Selection of a crystal by change in volume per atom from point defects in crystals that contain arsenic

Among 12 point defects in crystals that contain arsenic, we search for one with a change in volume per atom of 1.65 %, within 0.10 %. Candidates are calculated one at a time with SevenNet-l3i5 in SevenNet 0.13.0. Each candidate's distance to the site's neighbours, as obtained in earlier calculations, is given in the table.

| candidate | crystal structure | defect | mean distance to neighbours (Å) |
|---|---|---|---|
| Ga3AlAs4 | Pm-3m | Sn-doped, cell of 32 atoms | 2.8352 |
| Ga3SbAs2 | P3m1 | 25% Ge | 2.4856 |
| Cu8SbAs3 | Amm2 | P-doped, cell of 24 atoms | 2.5809 |
| GaInSbAs | P3m1 | Hg-doped, cell of 36 atoms | 2.7567 |
| In4Sb3As | Amm2 | 6.25% Cd | 2.7947 |
| Ge3As4 | P31c | O-doped, cell of 28 atoms | 2.0221 |
| Fe2As | P4/nmm | Cu-doped, cell of 24 atoms | 2.5644 |
| Al4Ga2As5P | P3m1 | Si-doped, cell of 36 atoms | 2.4705 |
| GaIn2As3 | P3m1 | 5.56% Te | 2.8862 |
| ZnCdAs4 | F222 | Te-doped, cell of 24 atoms | 2.8110 |
| Ca6As2Br3Cl3 | P-4m2 | Te-doped, cell of 28 atoms | 3.0449 |
| ZnCdSi2As4 | I-4 | Tl-doped, cell of 40 atoms | 2.7262 |

The choice is guided by earlier results for point defects in crystals that contain arsenic: where the distance to the site's neighbours is larger, the change in volume per atom is mostly larger as well.

First, Cu-doped Fe2As is calculated: 0.16 %. Too low, so we move to a larger distance to the site's neighbours: GaIn2As3 with 5.56% Te, with 2.8862 Å, gives 1.60 %. The result is within tolerance, and the search ends with this crystal after two runs.